## The density of states near the Fermi level of crystals of space group P3m1: a search for a target value

There are 10 crystals of space group P3m1 to choose from. The aim is a density of states near the Fermi level of 1.091 states/eV per atom, within 0.040 states/eV per atom. Candidates are calculated one after the other with optB88-vdW in VASP. The crystal structures had been relaxed beforehand with PBEsol. The table gives the mean atomic mass of each candidate. These values are known in advance.

| candidate | mean atomic mass (u) |
|---|---|
| NbVN2 | 42.97 |
| CoNiRuSi6 | 43.02 |
| Al3NiPt | 66.94 |
| PtRhMo2 | 122.47 |
| CoAg | 83.40 |
| NiRu2SiGe2 | 72.36 |
| Co2PtRh | 103.96 |
| SiGePbC | 79.98 |
| AlGa3Sb2P2 | 67.70 |
| Cu2PtRh | 106.27 |

The choice is guided by a trend. For crystals of space group P3m1, those with a higher mean atomic mass mostly show a higher density of states near the Fermi level.

The first candidate is Cu2PtRh. Its density of states near the Fermi level comes out as 0.997 states/eV per atom.

The value is too low. A higher mean atomic mass is called for, so PtRhMo2 comes next (122.47 u). The result is 1.094 states/eV per atom.

This is the crystal we were looking for.